The question is which biaxial strain in the (010) plane gives Mg3ZnS4 (C2/m) a density of 3.20 g/cm³, within 0.01 g/cm³. It is answered by calculations with PBEsol, carried out in VASP. Calculations are available only at the following settings: -2.4, -1.2, 0, +1.2 and +2.4 %.

The first setting tried is 0 %, and the value there is 3.26 g/cm³. It is known that stretching a crystal usually lowers its density. With the current value too high, the next run therefore uses +1.2 % and returns 3.20 g/cm³. That is close enough to 3.20 g/cm³, and no further runs are made. In total two runs were needed.